Calculations with r2SCAN in VASP are made for one candidate at a time to find which of 11 crystals that contain gallium has a band gap of 1.018 eV to within 0.100 eV. Relaxation of the structures had been done separately with PBEsol. For guidance, the mean atomic mass of each candidate is known and tabulated here.

| candidate | mean atomic mass (u) |
|---|---|
| Ga2InN3 (C222_1) | 49.4 |
| Ga2Sb2As3P (R3m) | 79.8 |
| Mg3GaInO6 (R3m) | 32.1 |
| Al2GaPN2 (Cm) | 30.4 |
| Al6GaInAs8 (P1) | 59.1 |
| GaPt9Sn2 (P-3m1) | 171.9 |
| ScGaO3 (R3c) | 32.5 |
| GaIn2SbAs2 (P3m1) | 95.2 |
| GaSb (Pa-3) | 95.7 |
| Al3GaSbAs3 (R3m) | 62.1 |
| AlGaMo6 (Pm-3) | 84.1 |

Guiding rule, from earlier results for crystals that contain gallium: the mean atomic mass and the band gap mostly move in opposite directions, so a higher mean atomic mass points to a smaller band gap. Starting with GaPt9Sn2, the calculated band gap is 0.000 eV. The value falls short of the target. Next is GaIn2SbAs2, which has a lower mean atomic mass (95.2 u). Result: 0.000 eV. Too low. Moving to a lower mean atomic mass, Al3GaSbAs3 (62.1 u) is calculated and yields 0.996 eV. The search ends here with this crystal. Total: three runs.